The density of Si8Ge7C (Amm2) should come to 3.96 g/cm³, within 0.01 g/cm³. Calculations in VASP with r2SCAN show at which strain along [100] under uniaxial stress this happens. Runs are possible only at -2, -1, 0, +1 and +2 %.

We start at 0 % and get 3.94 g/cm³.

The value so far is too low. Since stretching a crystal usually lowers its density, the next run uses -2 %. It gives 3.99 g/cm³.

A straight line through the last two runs reaches the target near -0.8 %. The nearest available setting is -1 %, which gives 3.96 g/cm³.

The run at -1 % gives 3.96 g/cm³, close enough to 3.96 g/cm³. That ends the search after three runs.